The aim is to find, among 11 point defects in crystals that contain tin, one with a gap between filled and empty levels of 1.66 eV within 0.20 eV. Candidates are calculated one by one using HSE06 in the unnamed code.

The distance to the site's neighbours of each candidate is known from earlier calculations and is listed below.

```
candidate   crystal structure                      defect  mean distance to neighbours (Å)
Cd2Sn2Sb3P                 C2                    12.5% Bi                           2.9769
Sn3PbTe4                 Cmmm  Cl-doped, cell of 32 atoms                           3.2290
SnS2                    Fd-3m  Te-doped, cell of 48 atoms                           2.8487
SnPb3Se4               Pmn2_1  Sb-doped, cell of 32 atoms                           3.0168
SnS                      Pnma  Zn-doped, cell of 32 atoms                           2.2801
Sr4SnO6                  R-3c  Pb-doped, cell of 44 atoms                           2.1832
Ca2SnO4                  Pbam  Si-doped, cell of 28 atoms                           1.8808
Ca2Sn3O8                 C2/m  Ga-doped, cell of 26 atoms                           1.9933
Ba3SnO                  Pm-3m  Ge-doped, cell of 35 atoms                           3.8268
CdSiSnO5                 C2/c  Al-doped, cell of 32 atoms                           1.7520
BaAu2SnS4              C222_1   V-doped, cell of 32 atoms                           2.2393
```

The search draws on a trend seen in earlier results for point defects in crystals that contain tin, where a larger distance to the site's neighbours mostly comes with a smaller gap between filled and empty levels.

First, Ge-doped Ba3SnO is calculated, giving 0.00 eV. The last result is short of the target, so the search moves to Cl-doped Sn3PbTe4, which has a smaller distance to the site's neighbours (3.2290 Å). It returns 0.00 eV. Too low. The next choice is Zn-doped SnS, whose distance to the site's neighbours of 2.2801 Å is smaller, and it yields 1.45 eV. A linear estimate from the last two results suggests a distance to the site's neighbours of roughly 2.1427 Å. The nearest remaining candidate is Pb-doped Sr4SnO6, at 2.1832 Å, which yields 4.19 eV. As the value exceeds the target, a crystal with a larger distance to the site's neighbours is chosen next. This is V-doped BaAu2SnS4, at 2.2393 Å, and the result is 1.47 eV. This is the crystal the search was looking for, so it ends here.